This entry records the search for the strain along [0001] under uniaxial stress at which the uniaxial stress of Ba3BPO7 (P6_3mc) reaches -0.784 GPa, within 0.100 GPa. Each run is a PBE calculation performed in ABINIT. Calculations are available only at the following settings: -1.5, -0.75, +0.75 and +1.5 %.

The search begins at +1.5 %, where the result is 1.332 GPa. So far the result is too high. It is known that more stretching needs more tensile stress. The search therefore moves to -0.75 %, which yields -0.744 GPa. This lies within the tolerance around the target of -0.784 GPa, and the search ends after two runs.